**Identifying a crystal of specified density among crystals that contain phosphorus**

Which of 11 crystals that contain phosphorus has a density of 4.718 g/cm³, to within 0.100 g/cm³? To answer this, candidates are calculated one after another with PBEsol in the unnamed plane-wave code.

Known values of the mean atomic mass are listed for each candidate in the table below.

| candidate | structure | mean atomic mass (u) |
|---|---|---|
| In4PN3 | P-43m | 67 |
| AlGaInP3 | P3m1 | 51 |
| In4AsP3 | Amm2 | 78 |
| Ge3P4 | P31c | 49 |
| Al7As5P2 | R3m | 45 |
| B3SbAsP | P3m1 | 43 |
| K4PCl | R-3m | 37 |
| TaNbP2 | P4/mmm | 84 |
| Al2In3SbP4 | Cm | 64 |
| NaZnP | P6_3mc | 40 |
| Ga5As2PN2 | R3m | 56 |

In earlier results for crystals that contain phosphorus, the crystals with a higher mean atomic mass mostly also have a higher density. The search makes use of this.

Starting with NaZnP, one obtains a density of 3.008 g/cm³.

As the result falls short of the target, the next candidate should have a higher mean atomic mass. Ga5As2PN2, at 56 u, is chosen and yields 5.331 g/cm³.

A linear estimate from the two latest results gives a mean atomic mass of approximately 52 u. Of the candidates not yet calculated, AlGaInP3 lies nearest at 51 u, and it yields 3.843 g/cm³.

The screening stops here without a result. Taken together, the computed values and the selection rule indicate a mean atomic mass between 51 u and 56 u for the wanted crystal, and none of the candidates still untried lies in that range. The value closest to the target of 4.718 g/cm³ was 5.331 g/cm³, obtained for Ga5As2PN2.